Target: a lattice parameter c of 5.3251 Å for Y3Al2InN6 (P31m), within 0.0030 Å. The share of N replaced by O is varied in PBEsol runs with VASP 6.6.1. The only available settings are 0, 5.56, 8.33 and 16.67 %.

The search starts at 8.33 %, which gives 5.3301 Å.
This is above the target. With a single run the direction is unclear, so 16.67 % is tried next: 5.3237 Å.
With this result inside the tolerance, the search is complete.